It is to be determined at which share of Sb replaced by As the mean nearest-neighbour distance of Bi2Sb2Te3Se3 (Cm) is 2.980 Å, with a tolerance of 0.005 Å. PET-OMat-S+D3(BJ) calculations in UPET are used for this. The choice of setting is confined to 0, 25, 50, 75 and 100 %, as runs cannot be performed anywhere else.

A first run was made at 25 %, giving 2.932 Å.

The result is too low. Since one run does not show which way to go, a second run was made at 0 %, giving 2.977 Å. As the target is reached within the tolerance, the search is stopped. Two runs were made in all.